On the thickness of a hydrogen-capped film with (110) faces required for a target electron affinity in Si (diamond)

The aim is to find the thickness of a hydrogen-capped film with (110) faces that brings the electron affinity of Si (diamond) to 3.12 eV within 0.02 eV, using HSE06 calculations performed in VASP 6.6.1. The calculations used structures previously relaxed with PBE. The available runs are restricted to the settings 5.8, 9.7, 13.6 and 17.4 Å.

The first run, at 17.4 Å, gives 3.54 eV. Because the initial run was made at the extreme setting and its value was too high, the search could continue in one direction only. At 13.6 Å the value is 3.49 eV. The last step moved in the right direction but not far enough. The next run, at 5.8 Å, goes further and gives 3.11 eV. The result agrees with the target of 3.12 eV within the tolerance, so no further run is needed.